Among 12 crystals that contain magnesium, we seek one whose minimum direct gap is 0.9 eV within 0.1 eV, calculating candidates one by one with LDA in FLEUR MaX-R8.1. Before these calculations, the geometries were relaxed with PBEsol. Each candidate comes with a known mean atomic mass, listed here.

| candidate | structure | mean atomic mass (u) |
|---|---|---|
| SrMg2N2 | P-3m1 | 33 |
| MgSiP2 | I-42d | 29 |
| Mg2ZnS3 | P-3m1 | 35 |
| MgO | P4_2/mnm | 20 |
| SrMg2O3 | Immm | 31 |
| MgSnO3 | R3c | 38 |
| Mg5ZnO6 | Cmmm | 24 |
| Mg3ZnS4 | C2/m | 33 |
| CaMg2N2 | P-3m1 | 23 |
| MgHgS2 | P3m1 | 72 |
| MgZn2O3 | I4/mmm | 34 |
| MgZn3O4 | Cm | 36 |

For crystals that contain magnesium, earlier results link a higher mean atomic mass with a smaller minimum direct gap in most cases, which indicates where to look next. MgZn2O3 comes first and gives 2.7 eV. The value is too high, which points to a higher mean atomic mass. The next candidate, MgHgS2 at 72 u, gives 0.6 eV. The value is too low, which points to a lower mean atomic mass. The next candidate, MgSnO3 at 38 u, gives 2.5 eV. At this point the search is closed without a result. Its guiding rule and the values obtained so far require mean atomic mass between 38 u and 72 u. The untried candidates all lie outside this window. The nearest computed value was MgHgS2's, at 0.6 eV.